### Finding a wanted formation energy among crystals of space group P312 that contain oxygen

Which of 10 crystals of space group P312 that contain oxygen has a formation energy of -2.3327 eV/atom, within 0.0300 eV/atom? I calculate the formation energy with PBE in VASP, one candidate at a time. Earlier calculations give the mean nearest-neighbour distance of each candidate, listed in the table below.

```
candidate	mean nearest-neighbour distance (Å)
CaNbAsO6	1.9473
CdMoSnO6	2.0053
LaZrTaO6	2.0710
LaTiSO6	1.8750
YTiSO6	1.8542
LaTiBiO6	2.0611
PbSbPO6	1.8703
LiNiClO6	1.7675
ScTiSO6	1.8353
BaMoGeO6	2.0189
```

Earlier results on crystals of space group P312 that contain oxygen link a larger mean nearest-neighbour distance to a lower formation energy in most cases, and I rely on that when picking candidates.

First I calculate CdMoSnO6, which gives -1.5837 eV/atom. Too high, so the next candidate should have a larger mean nearest-neighbour distance. I pick LaZrTaO6, with 2.0710 Å, which gives -3.2961 eV/atom. From the last two results, a straight line suggests a mean nearest-neighbour distance near 2.0340 Å. I take BaMoGeO6, the nearest of those left at 2.0189 Å, and obtain -2.1526 eV/atom. If I draw a straight line through the last two results, the target falls at a mean nearest-neighbour distance of about 2.0271 Å. The closest remaining candidate is LaTiBiO6, at 2.0611 Å, and it yields -2.3429 eV/atom. This crystal meets the requirement, so no further candidates need to be checked.